Among 9 crystals of space group R3m, I searched for one with a maximum zone-centre phonon frequency without LO shift of 628.23 cm⁻¹, within 20.00 cm⁻¹. The calculations used PET-OMat-S+D3(BJ) in UPET 0.3.1, one candidate per run. I looked up the mean nearest-neighbour distance for each candidate in earlier calculations. The table below lists them.

| candidate | mean nearest-neighbour distance (Å) |
|---|---|
| ZnSnN2 | 2.048 |
| AlInAs2 | 2.499 |
| ScInN2 | 2.113 |
| MgZn2Cd2Te5 | 2.709 |
| Ti2GaNi2P | 2.357 |
| BiSbTe2Se | 3.021 |
| Mg2PBr | 2.482 |
| BiAsTe2Se | 2.919 |
| Hf2BrN2Cl | 2.343 |

For crystals of space group R3m, earlier results link the two properties in opposite directions. Those with a larger mean nearest-neighbour distance mostly have a lower maximum zone-centre phonon frequency without LO shift. I picked candidates on that basis. The first candidate is BiSbTe2Se. Its maximum zone-centre phonon frequency without LO shift comes out as 171.71 cm⁻¹. Too low, so I picked ScInN2, whose mean nearest-neighbour distance is smaller at 2.113 Å. Its result is 581.88 cm⁻¹. This falls short. ZnSnN2 has a smaller mean nearest-neighbour distance, 2.048 Å, so I tried it next. It gives 624.58 cm⁻¹. That settles it, after three runs in total.